The target is a density of 15.33 g/cm³ for InAu2 (P6_3/mmc), within 0.08 g/cm³. The setting to vary is pressure. Each run uses r2SCAN in VASP 6.6.1. The settings at which a calculation may be performed are restricted to 0, 5, 10 and 15 GPa.

At 0 GPa, the first run yields 14.74 g/cm³. So far the result was too low. It is known that pressure raises the density. That pointed to 5 GPa as the next setting. The run gave 15.33 g/cm³. This result is within the tolerance. In total the search used two runs.